Using SIESTA with PBE+D3(BJ), the minimum direct gap was computed candidate by candidate to find which of 10 films that contain sulfur comes to 2.377 eV within 0.030 eV. For reference, the table below lists the mean nearest-neighbour distance of all candidates, taken from earlier calculations.

```
candidate       crystal structure                   film  mean nearest-neighbour distance (Å)
CdS(10-10)               wurtzite                 10.7 Å                                 2.50
CdHgS2(11-20)                P3m1                  6.3 Å                                 2.52
ZnHgSeS(11-20)               P3m1                  4.1 Å                                 2.39
CdZnS2(11-20)                   –  8 Å, S at the surface                                 2.37
Li2SO4(100)                P2_1/c                  8.1 Å                                 1.63
MgCdSeS(11-20)               P3m1                 12.5 Å                                 2.49
BaS2(001)                    Cmcm                  6.0 Å                                 2.47
Ba2SO(11-20)                 R-3m                  6.2 Å                                 2.72
Cd2SeS(11-20)                P3m1                  6.4 Å                                 2.55
In2CuPS2(100)               I-4m2                  8.0 Å                                 2.42
```

Earlier results for films that contain sulfur show that those with a larger mean nearest-neighbour distance mostly have a smaller minimum direct gap. This trend guided the choice of candidates. The first candidate is Cd2SeS(11-20), with a calculated minimum direct gap of 2.014 eV. Since the value is below the target, the next choice is BaS2(001), whose mean nearest-neighbour distance is smaller at 2.47 Å. The result is 1.972 eV. The result for BaS2(001) moved away from the target, contrary to the rule of thumb, so the mean nearest-neighbour distance is evidently not all that counts. Since the value falls short, a candidate with a smaller mean nearest-neighbour distance comes next. That is ZnHgSeS(11-20) (2.39 Å), which gives 2.378 eV. This crystal is therefore the one sought, and the search ends here.